We search for the biaxial strain in the (0001) plane that brings the density of Ir (hcp) to 22.84 g/cm³ within 0.07 g/cm³, using MEAM in LAMMPS. We can run calculations only at -2, -1, 0, +1 and +2 %.

At 0 %, the first run yields 22.53 g/cm³. The current result is too low, and stretching a crystal usually lowers its density. The search therefore tries -2 % next and obtains 23.23 g/cm³. A linear estimate from the last two results points to roughly -0.9 %, so the next run goes to -1 %, the closest available setting, and returns 22.87 g/cm³. That meets the target of 22.84 g/cm³ within the tolerance, and the search stops.